## Finding a wanted minimum direct gap among crystals of space group Pnma

My question here is which of 9 crystals of space group Pnma reaches a minimum direct gap of 4.63 eV, with a tolerance of 0.10 eV. I answered it by calculating candidates one after another with rev-vdW-DF2 in VASP 6.6.1. For each candidate I already have the volume per atom from previous calculations, which the following table lists.

| candidate | volume per atom (Å³) |
|---|---|
| GeO | 16.11 |
| Sb2S3 | 24.23 |
| P2S3 | 19.98 |
| BiSBr | 27.35 |
| As2S3 | 21.43 |
| LaScO3 | 13.33 |
| BiSI | 30.70 |
| GeF2 | 15.95 |
| ScHO2 | 9.89 |

My choice is guided by earlier results for crystals of space group Pnma, in which those with a larger volume per atom mostly show a smaller minimum direct gap. For As2S3, the first candidate, I obtain 1.16 eV. The result is below the target. Moving to a smaller volume per atom, I took LaScO3, at 13.33 Å³, which gives 3.92 eV. A straight line through the last two results puts the target at a volume per atom of about 11.25 Å³. Of the remaining candidates, ScHO2 comes nearest, at 9.89 Å³, and it gives 4.65 eV. I stop here, since this crystal meets the target of 4.63 eV.